The task is to find, among 12 crystals of space group P-4m2, a crystal with a band gap of 2.310 eV, within 0.090 eV. The band gap is computed for one candidate after another, using LDA in GPAW.

For each candidate, the mean nearest-neighbour distance is known from earlier work. We list them here.

```
candidate  mean nearest-neighbour distance (Å)
NiCu3As2                                  2.41
Al3BP2N2                                  1.94
ScInN2                                    2.09
Al2SbP                                    2.45
Hf3TiO8                                   2.01
ScGaN2                                    2.00
RbGaCuAs2                                 2.64
NbAlO4                                    1.88
ScAlN2                                    1.95
CdHgS2                                    2.50
ZnHg3Te4                                  2.72
TaSiGe2                                   2.43
```

Earlier results for crystals of space group P-4m2 show a trend. Those with a larger mean nearest-neighbour distance mostly have a smaller band gap. We use this to guide the choice.

1. The first candidate is ZnHg3Te4. Its band gap comes out as 0.000 eV.
2. That value is too low. A smaller mean nearest-neighbour distance should help, so we try ScGaN2 (2.00 Å). The result is 2.030 eV.
3. From the last two points, a straight line predicts a mean nearest-neighbour distance of roughly 1.90 Å. The nearest remaining crystal is NbAlO4, with 1.88 Å. It yields 2.319 eV.

The value matches the target within the tolerance. This crystal is the one sought, found after three runs.